At what biaxial strain in the (001) plane does the volume per atom of ZrTaC2 (Pmm2) come to 11.984 Å³, within 0.020 Å³? To find out, calculations were run with SevenNet-l3i5 in SevenNet 0.13.0. Calculations are available only at the settings -2.25, -1.5, -0.75 and 0 %.

At −1.5 %, the first calculation yields 11.873 Å³.

It is established that stretching a crystal usually gives it more volume. Since the value so far is too low, the search moved to −0.75 %, where the calculation gave 11.991 Å³. This is close enough to the target of 11.984 Å³, and the search stops.